Locating the biaxial strain in the (110) plane at which IrMo3 (Pm-3n) reaches a target mean nearest-neighbour distance

Calculations with r2SCAN in VASP determine at which biaxial strain in the (110) plane the mean nearest-neighbour distance of IrMo3 (Pm-3n) comes to 2.5503 Å within 0.0010 Å. The available settings are limited to -1.5, -0.75, 0, +0.75 and +1.5 %.

The first run, at 0 %, gives 2.5604 Å. So far the result is too high. From physics, stretching a crystal usually moves its atoms apart. This points to -0.75 %, and the run gives 2.5502 Å.

This value is within the tolerance, which ends the search. Interpolating between the runs, we estimate that exactly 2.5503 Å is reached at about -0.743 %.